How the pressure can be chosen to give NbN (NiAs type) a required c-axis product of resistivity and mean free path

The task is to find the pressure at which NbN (NiAs type) has a c-axis product of resistivity and mean free path of 16.41 ×10⁻¹⁶ Ω m², allowing a deviation of 0.04 ×10⁻¹⁶ Ω m². To do so, we perform calculations with PBE in Quantum ESPRESSO. It should be kept in mind that runs are possible at 0, 5, 10, 15 and 20 GPa and at no other settings.

A first calculation is made at 15 GPa. The result is 16.35 ×10⁻¹⁶ Ω m². This is too low. Since a single run does not tell us in which direction to go, we make a second run at 5 GPa, which gives 16.75 ×10⁻¹⁶ Ω m². The runs at 5 GPa and 15 GPa lie on either side of the target. We therefore choose 10 GPa, which lies between them, and obtain 16.53 ×10⁻¹⁶ Ω m². The search ends without a setting that meets the tolerance. The target of 16.41 ×10⁻¹⁶ Ω m² lies between the results for 10 GPa and 15 GPa, which are neighbouring settings, but neither result is close enough. The closer of the two is 15 GPa, with 16.35 ×10⁻¹⁶ Ω m². A straight line between the two results reaches the target at about 13.3 GPa.